### Selection of crystals that contain chromium by bulk modulus

To find which of 15 crystals that contain chromium came to a bulk modulus of 42 GPa, within 10 GPa, candidates were calculated singly in MACE with MACE-MPA-0. Values of mean nearest-neighbour distance from earlier calculations were available for all candidates and are given below.

| candidate | structure | mean nearest-neighbour distance (Å) |
|---|---|---|
| LiCrAsCl | P3m1 | 2.5124 |
| ZrCr2 | cubic Laves | 2.6807 |
| TiCr2Mo3N6 | P-31m | 2.1032 |
| CrW3Mo2N6 | C2/m | 2.1323 |
| CrMoSiGe | P2_1 | 2.4472 |
| NbCrMo2N4 | P-6m2 | 2.1509 |
| Hf5CrN6 | P4/mmm | 2.1789 |
| Ti4Cr4CN7 | Amm2 | 2.0305 |
| MnCrTe2 | Imm2 | 2.8329 |
| HfVCrN3 | I4mm | 2.0088 |
| ZrTi5CrN7 | I4mm | 2.0712 |
| KCrS2 | R-3m | 2.6188 |
| Zr4VCr2N7 | C2/m | 2.1469 |
| CrW2As2C | Amm2 | 2.3422 |
| CrFeP2 | P-3m1 | 2.2670 |

In earlier results for crystals that contain chromium, those with a larger mean nearest-neighbour distance tended to have a lower bulk modulus. Candidates were chosen with this in mind.

For the first candidate, TiCr2Mo3N6, the result was 410 GPa.

A candidate with a larger mean nearest-neighbour distance was needed because the result was too high. MnCrTe2, with 2.8329 Å, gave 48 GPa.

The search ended here, since this was the crystal that had been sought.